We want to find the shear strain between [001] and [100] at which Sr2TaBiO6 (Amm2) has a band gap of 1.15 eV, give or take 0.01 eV. To get there we run PBEsol calculations in VASP. The list of possible settings is short: 0, +1.5, +3 and +4.5 %. Nothing outside that list can be run.

Starting at 0 %, we get 1.10 eV.

Since the first run sat at one end of the range and its value was already too low, there is only one direction left to go. So we move to +1.5 %, which gives 1.12 eV.

We keep going in the same direction, to +3 %, since the last step didn't reach the target. The result is 1.15 eV.

That is within the tolerance, and the search stops after three runs.